The aim is to determine at which pressure the density of NbSnO4 (Cmmm) reaches 6.299 g/cm³, within 0.010 g/cm³. This is addressed with calculations at the PBEsol level in VASP. Calculations are available only at 0, 3, 6 and 9 GPa.

At 9 GPa, the starting point, the calculation gives 6.566 g/cm³.

So far the result is too high. It is known that pressure raises the density. The search therefore moves to 6 GPa, and the result there is 6.482 g/cm³.

A straight line through the last two runs reaches the target at about −0.5 GPa. The nearest available setting lies at 0 GPa, where the result is 6.296 g/cm³.

The result meets the target of 6.299 g/cm³ within the tolerance, so the search stops after three runs.